**Searching among crystals of two elements for a given minimum direct gap**

To find which of 8 crystals of two elements has a minimum direct gap of 4.2 eV within 0.2 eV, candidates are calculated one at a time with TPSS in Quantum ESPRESSO. Before these calculations, the structures were relaxed with a different method, PBEsol. The mean atomic mass of each candidate is already known and is listed below:

```
candidate        mean atomic mass (u)
BeS (wurtzite)                   20.5
TiO2 (fluorite)                  26.6
ZnO (rock salt)                  40.7
CuI (wurtzite)                   95.2
KC (Immm)                        25.6
Sc2O3 (C2/m)                     27.6
CdS (P3_121)                     72.2
BeO (P4_2/mnm)                   12.5
```

Among crystals of two elements, a higher mean atomic mass has mostly gone with a smaller minimum direct gap in earlier results, and the search uses this as a guide. The calculation for CdS, the first candidate, gives 1.2 eV. The result is below the target. The next candidate, Sc2O3, has a lower mean atomic mass of 27.6 u and gives 4.2 eV. This is the crystal the search was looking for, found after two runs.